Among 12 crystals that contain tin, the task is to find a crystal whose effective hole mass is 2.63 mₑ to within 0.10 mₑ. The effective hole mass is calculated with mBJ, in VASP, candidate by candidate. All structures were relaxed with r2SCAN before these calculations.

The band gap of each candidate, from earlier calculations, is listed below.

\begin{tabular}{lr}
\hline
candidate & band gap (eV) \\
\hline
Si4SnC5 (R3m) & 1.56 \\
ZnGe2SnO7 (C2) & 4.05 \\
Si7Ge4Sn (Cm) & 0.72 \\
ZrTiSn2O6 (P4mm) & 1.52 \\
Sc2SnPbO6 (R3) & 3.42 \\
HfSiGe2Sn4O16 (Fmmm) & 3.01 \\
SiGe2SnO8 (C2) & 5.20 \\
BaCaSn2O6 (Amm2) & 2.61 \\
Al2SnPbO6 (R3) & 2.32 \\
GeSn3Se4 (Imma) & 0.73 \\
SiSn3O8 (C2) & 2.94 \\
ZrSn2Pb3O9 (Pmm2) & 2.83 \\
\hline
\end{tabular}

Among crystals that contain tin, a larger band gap has mostly gone with a larger effective hole mass in earlier results. The choice follows this.

1. Starting with ZrTiSn2O6, the calculated effective hole mass is 0.61 mₑ.
2. That is too low. The next candidate has a larger band gap: Sc2SnPbO6 (3.42 eV), which gives 3.28 mₑ.
3. A straight line through the last two results puts the target at a band gap of about 2.96 eV. Of those left, SiSn3O8 comes nearest (2.94 eV) and gives 2.67 mₑ.

Target met: SiSn3O8 gives 2.67 mₑ, after three runs in all.